Which of 12 single layers has an ionisation energy of 6.493 eV, within 0.200 eV? The ionisation energy is calculated for one candidate at a time, with HSE06 in Quantum ESPRESSO. The crystal structures were relaxed beforehand with r2SCAN.

Known band gaps from earlier calculations, listed by candidate:

```
candidate  band gap (eV)
CaH2O2              5.16
CdCl2               5.17
FeCl3               3.08
HfBr2               1.39
ZrBr2               1.15
CdI2                3.46
HfS3                1.84
CdH2O2              3.70
ZrS3                2.07
CdBr2               4.29
YCl3                6.46
ZnCoBr4             3.09
```

The search relies on earlier results for single layers. In these, the ionisation energy is mostly higher where the band gap is larger.

First: CdBr2. Result: 7.996 eV. The result is above the target. FeCl3 has a smaller band gap (3.08 eV) and is tried next. It gives 8.661 eV. Unexpected: FeCl3 ends up further from the target. The band gap is not the whole story. The search continues. To bring the value down, ZrBr2 is calculated next, with a smaller band gap of 1.15 eV. It yields 4.756 eV. The two latest results on a straight line point to a band gap near 2.01 eV. Of the remaining crystals, ZrS3 is closest, with 2.07 eV. It gives 6.664 eV. This is the crystal that was looked for. The search ends here.